# Which strain along [0001] under uniaxial stress gives AlFe3O6 (R3) the wanted uniaxial stress

The aim is to find the strain along [0001] under uniaxial stress at which the uniaxial stress of AlFe3O6 (R3) comes to 3.9 GPa, within 0.4 GPa, using SevenNet-l3i5 calculations in SevenNet. The accessible settings are limited to -1.6, -0.8, +0.8 and +1.6 %, and no intermediate values can be run.

The search starts at -1.6 %, which gives -3.6 GPa.

At this stage the value is too low. Given that more stretching needs more tensile stress, +0.8 % is the setting to try next, and it gives 1.9 GPa.

The last two runs, joined by a straight line, put the target near +1.67 %. +1.6 % is the closest available setting and gives 3.8 GPa.

The search is complete, since this value is within the tolerance.

Listed in the following table are all runs, in the order they were made.

```
strain (%)  uniaxial stress (GPa)
-1.6                         -3.6
0.8                           1.9
1.6                           3.8
```